For GaP (zinc blende), we seek the share of P replaced by As at which the volume per atom equals 21.6 Å³ within 0.1 Å³, using WC calculations in GPAW 26.7.0. For reference, the available settings are 0, 25, 50, 75 and 100 %, and no others.

The search starts at 0 %, with a result of 20.6 Å³. Since the first run already used the outermost setting and fell short, only one side of the range is left to try. With 25 %, the value comes out at 21.2 Å³. From the last two runs, a linear estimate gives roughly 42 %. The next run is at 50 %, the nearest available setting, with a result of 21.8 Å³. Neither 25 % nor 50 % gives a result within the tolerance, although the target of 21.6 Å³ lies between them and they are neighbours. The closer of the two is 50 %, at 21.8 Å³. Linear interpolation puts the target at about 42 %.